This section determines the pressure at which CuAgS (P4/nmm) attains a volume per atom of 13.99 Å³, within 0.07 Å³, using PBEsol calculations carried out in GPAW. Calculations are available at 0, 4, 8 and 12 GPa and at no other settings.

The search opens with a run at 0 GPa, which gives 15.38 Å³. It is known that pressure lowers the volume per atom. Given a value that is too high, the search turns to 4 GPa, where the result is 14.83 Å³.

That step was in the right direction, though too short. Going on to 12 GPa gives 14.01 Å³. Here the result agrees with the target of 13.99 Å³ to within the tolerance, and the search closes after three runs.

In the table below, the runs are listed once more, in the order in which they were performed.

| pressure (GPa) | volume per atom (Å³) |
|---|---|
| 0 | 15.38 |
| 4 | 14.83 |
| 12 | 14.01 |